**Looking among crystals that contain tin for a given minimum direct gap**

The target is a minimum direct gap of 1.03 eV, within 0.10 eV, and the candidates are 13 crystals that contain tin. Calculations with PBEsol in GPAW 26.7.0 are run for one of them at a time.

The following table lists the mean nearest-neighbour distance for each candidate, taken from earlier calculations.

```json
[
  {"candidate": "TiSn3Se2S6", "structure": "Cm", "mean nearest-neighbour distance (Å)": 2.5042},
  {"candidate": "SnO2", "structure": "P6_422", "mean nearest-neighbour distance (Å)": 1.9286},
  {"candidate": "SrTi2SnO6", "structure": "P4mm", "mean nearest-neighbour distance (Å)": 2.0128},
  {"candidate": "HfSnSO2", "structure": "P4/mmm", "mean nearest-neighbour distance (Å)": 2.3114},
  {"candidate": "HfSnPb2O6", "structure": "I4mm", "mean nearest-neighbour distance (Å)": 2.1366},
  {"candidate": "Hf2SiSnO8", "structure": "P-1", "mean nearest-neighbour distance (Å)": 1.9106},
  {"candidate": "Si7Sn", "structure": "Pmm2", "mean nearest-neighbour distance (Å)": 2.3801},
  {"candidate": "ZrSnPb2O6", "structure": "R3m", "mean nearest-neighbour distance (Å)": 2.1117},
  {"candidate": "ZrTiSn2O6", "structure": "R3m", "mean nearest-neighbour distance (Å)": 1.9995},
  {"candidate": "ZrTiSnPbO6", "structure": "Imm2", "mean nearest-neighbour distance (Å)": 2.0202},
  {"candidate": "CdHgSnSe4", "structure": "I-4", "mean nearest-neighbour distance (Å)": 2.5883},
  {"candidate": "Si5Ge6Sn", "structure": "Pmm2", "mean nearest-neighbour distance (Å)": 2.4201},
  {"candidate": "Cs2CdSnBr2Cl4", "structure": "I4/mmm", "mean nearest-neighbour distance (Å)": 2.8813}
]
```

For crystals that contain tin, earlier results suggest that where the mean nearest-neighbour distance is larger, the minimum direct gap is mostly smaller. That points us toward the next candidate.

The first candidate is Si5Ge6Sn, and its minimum direct gap comes out as 0.20 eV. We are below the target, so we move to a smaller mean nearest-neighbour distance and take ZrSnPb2O6 (2.1117 Å). The result is 2.92 eV. The straight line through the two most recent results meets the target at a mean nearest-neighbour distance near 2.3260 Å. So HfSnSO2 is next, at 2.3114 Å, and it gives 0.65 eV. The result falls short of the target. Next comes HfSnPb2O6, with a smaller mean nearest-neighbour distance of 2.1366 Å, and it gives 2.62 eV. Let us take stock. The results so far, read together with the guiding rule, place the wanted mean nearest-neighbour distance between 2.1366 Å and 2.3114 Å, with 1.03 eV as the aim. No candidate we have not yet tried falls inside that window, so the search stops here. The nearest we came was 0.65 eV, for HfSnSO2.